This search uses PBEsol in SIESTA to find out at which pressure the volume per atom of TiNiSi (Pnma) comes to 12.511 Å³, within 0.030 Å³. For this, the options are 0, 3, 6 and 9 GPa, with nothing outside that list.

The first run, at 9 GPa, gives 12.319 Å³.

So far the result is too low, and pressure lowers the volume per atom. That points to 6 GPa, and the run there gives 12.491 Å³. That falls within tolerance, which finishes the search in two runs.